Finding the biaxial strain in the (0001) plane that sets the minimum direct gap of ZnSiN2 (R3m)

This search looks for the biaxial strain in the (0001) plane at which ZnSiN2 (R3m) has a minimum direct gap of 0.847 eV, within 0.009 eV. Each run uses PBEsol in Quantum ESPRESSO. Runs are available only at -4.5, -3, -1.5 and 0 %.

Starting at 0 %, the calculation gives 0.730 eV. The starting setting was the most extreme one available. Its value fell short of the target. Settings on the far side do not exist, so the search moved the other way. With -1.5 %, the value is 0.842 eV. This is within the tolerance of the target, so the search stops.